Screening crystals that contain zinc for a target volume per atom

The question is which of 10 crystals that contain zinc has a volume per atom of 27.45 Å³, to within 0.40 Å³. The volume per atom is calculated for one candidate at a time with LDA in VASP.

Known values of mean atomic mass for all candidates:

```
candidate,structure,mean atomic mass (u)
ZrZn,CsCl type,78.3
ZnGeAs2,P-4m2,72.0
Zn3P2,Pn-3m,51.6
CeZn,CsCl type,102.8
ZnGa2O4,spinel,38.4
ZnS,rock salt,48.7
ZnCu,CsCl type,64.5
Zn2GeS3,P3m1,49.9
La3Zn,Cu3Au type,120.5
HfZn2,cubic Laves,103.1
```

Previous results suggest that, for crystals that contain zinc, the volume per atom is mostly larger where the mean atomic mass is higher. Candidates are picked with this in mind. We begin with ZnGa2O4. Its volume per atom is calculated as 10.08 Å³. Since that is too low, La3Zn is run next for its higher mean atomic mass (120.5 u). It gives 27.35 Å³. That matches the target of 27.45 Å³. Search closed after two runs.